## A target shear modulus among crystals that contain bismuth

The target is a shear modulus of 86.8 GPa, with a tolerance of 3.0 GPa, among 13 crystals that contain bismuth. Each candidate is calculated in turn with PBE in VASP 6.6.1. The table below lists the volume per atom of each candidate, taken from earlier calculations.

| candidate | structure | volume per atom (Å³) |
|---|---|---|
| GaBiO3 | P6_3/mmc | 13.95 |
| Sr2MgBiO6 | Fm-3m | 14.11 |
| LaBi | rock salt | 36.86 |
| NbBiO4 | P2/c | 13.61 |
| AlWBi | I4mm | 18.94 |
| CsK3Ag2Bi2 | Pm | 39.48 |
| NaLi6BiO6 | R-3m | 10.81 |
| TiBiO3 | cubic perovskite | 12.48 |
| ScBi | rock salt | 27.45 |
| Ga3BiAs2 | I-4m2 | 26.77 |
| SrMg2Bi2 | P-3m1 | 32.69 |
| Al3BiO6 | R3 | 10.30 |
| GaBi3Br3 | Pm-3m | 33.19 |

The choice of candidates follows a pattern seen in earlier results for crystals that contain bismuth: a larger volume per atom mostly comes with a lower shear modulus.

A first calculation for NaLi6BiO6 yields a shear modulus of 26.3 GPa. Too low. The search turns to Al3BiO6, whose volume per atom of 10.30 Å³ is smaller, and finds 87.1 GPa. This crystal is the one that was looked for, found after two runs.